## Finding the biaxial strain in the (110) plane that gives Mg3CdO4 (Pm-3m) the wanted minimum direct gap

Task: find the biaxial strain in the (110) plane at which the minimum direct gap of Mg3CdO4 (Pm-3m) reaches 3.092 eV, within 0.020 eV. We answer this with PBEsol calculations in Quantum ESPRESSO. Only the settings -1, 0, +1 and +2 % can be used for the runs.

The search starts at 0 %, with a result of 3.041 eV.
Too low. With only one run, the direction is unknown. So we try +1 % next and get 2.879 eV.
Wrong direction. We go to the other side, to -1 %, and get 3.083 eV.
This lies within the tolerance. The search took three runs.